## SiC (zinc blende): setting the birefringence through the choice of biaxial strain in the (001) plane

The aim was a birefringence of -0.006 for SiC (zinc blende), to within 0.001, by adjusting the biaxial strain in the (001) plane. The calculations used PBEsol in Quantum ESPRESSO. The available settings are limited to -0.5, 0, +0.5 and +1 %, so the answer has to be taken from among these.

At 0 %, the calculation gives 0.000. Because the result is too high and the trend is not yet known, I ran a second calculation at +1 %. The result was -0.013. Drawing a straight line through the two most recent points puts the target near +0.46 %, so the next run is at +0.5 %, the closest setting available, and it yields -0.006. The result is within the tolerance, which ends the search after three runs.

For reference, the table below lists all runs described above, in the order in which they were made.

```
strain (%)  birefringence, extraordinary less ordinary index
0                                                      0.000
1                                                     -0.013
0.5                                                   -0.006
```